Using PBEsol in GPAW, calculate the minimum optical phonon frequency of 15 crystals of space group P3m1 that contain tellurium one by one until one comes to 21 cm⁻¹ within 1 cm⁻¹.

Before starting, the mean atomic mass of each crystal is available, as follows.

| candidate | mean atomic mass (u) |
|---|---|
| Zn6TeSe3S2 | 68.41 |
| MnHgTeSe | 115.52 |
| ZnCd2Te2Se | 104.06 |
| Cd4TeS3 | 84.18 |
| Zn3TeSeS | 72.46 |
| MgCdTe2 | 97.98 |
| Mg4TeS3 | 40.12 |
| Cd4Te3Se | 113.93 |
| Cd6TeSe3S2 | 91.92 |
| CdHg2Te3 | 149.40 |
| Mg3Te2Se | 67.85 |
| Zn2HgTe3 | 119.02 |
| YCuTe2 | 101.91 |
| Cd2TeSe | 107.85 |
| Cd4TeSeS2 | 90.04 |

Earlier results for crystals of space group P3m1 that contain tellurium show that those with a higher mean atomic mass mostly have a lower minimum optical phonon frequency. Used this to choose the next candidate.

1. Began with Zn3TeSeS and got 42 cm⁻¹.
2. That is above the target. Moved to a higher mean atomic mass with Zn2HgTe3, at 119.02 u. Result: 25 cm⁻¹.
3. The value is too high, so the next pick has a higher mean atomic mass. CdHg2Te3, with 149.40 u, gives 20 cm⁻¹.

This crystal meets the target of 21 cm⁻¹. Search ended after three runs.